**Finding the pressure that gives LaZn2 (Imma) the wanted lattice parameter a**

Calculations with PBEsol in VASP were used to determine the pressure for which LaZn2 (Imma) reaches a lattice parameter a of 4.5762 Å, within 0.0060 Å. Calculations are available only at 0, 2, 4 and 6 GPa, so the answer is limited to these settings.

A first calculation at 6 GPa yields 4.4919 Å. The value so far is too low, and since pressure usually shortens the lattice parameters, the next run moved to 4 GPa, which gave 4.5290 Å.

A straight line through the last two runs reaches the target at about 1.5 GPa. The nearest available setting is 2 GPa, which gives 4.5729 Å. The result falls within the tolerance, so no further runs are needed. In total the search took three runs.